I search for the pressure that gives Cd4Te2SeS (Pm) a lattice parameter a of 7.05 Å (tolerance 0.01 Å), calculating with Stillinger-Weber in LAMMPS 22 Jul 2025. The settings available to me are 0, 1, 2 and 4 GPa, and no others.

First run at 0 GPa: 7.20 Å. Pressure usually shortens the lattice parameters. With the current value too high, that points me to 2 GPa, and the run there gives 7.12 Å. A straight line through the last two runs reaches the target at about 3.8 GPa. The nearest available setting is 4 GPa, which gives 7.05 Å. That is within the tolerance, so I stop here after three runs.